Among 14 films with (110) faces that contain tellurium, the search looks for one with an electron affinity of 2.928 eV (within 0.080 eV). Each candidate is calculated separately with HSE06@PBE in GPAW. All crystal structures in this set come from an earlier relaxation with PBEsol. The table below lists the band gap of each candidate, taken from earlier calculations.

| candidate | crystal structure | film | band gap (eV) |
|---|---|---|---|
| MgTe(110) | – | 12 Å, Te at the surface | 1.2 |
| ZnCd2Te3(110) | Cmc2_1 | 8.8 Å | 2.5 |
| Cd5Te2S3(110) | – | 10 Å, Te at the surface | 1.6 |
| Zr3Sn3Te2S10(110) | – | 8 Å, Te at the surface | 1.1 |
| HgTe(110) | – | 12 Å, Te at the surface | 1.0 |
| SnPbTe2(110) | – | 10 Å, Sn at the surface | 0.5 |
| ZnCdTe2(110) | I-42d | 4.5 Å | 2.9 |
| SrTe(110) | rock salt | 11.7 Å | 2.2 |
| HfGeTe4(110) | Cmc2_1 | 3.8 Å | 1.8 |
| GeSnTeSe(110) | P4mm | 11.8 Å | 0.8 |
| ZnTe(110) | zinc blende | 19.3 Å | 2.5 |
| In2TeS(110) | Pmn2_1 | 7.8 Å | 1.3 |
| BaSrTe2(110) | – | 10 Å, Sr at the surface | 2.4 |
| Cd2TeSe(110) | – | 9 Å, Se at the surface | 1.8 |

Among films with (110) faces that contain tellurium, earlier results suggest that the electron affinity mostly falls as the band gap rises. The search uses this to choose the next candidate.

Zr3Sn3Te2S10(110) is calculated first, with a result of 4.973 eV.

To bring the result down, the search picks a crystal with a larger band gap: ZnCdTe2(110) (2.9 eV). It gives 2.941 eV.

This crystal meets the target of 2.928 eV, which ends the search.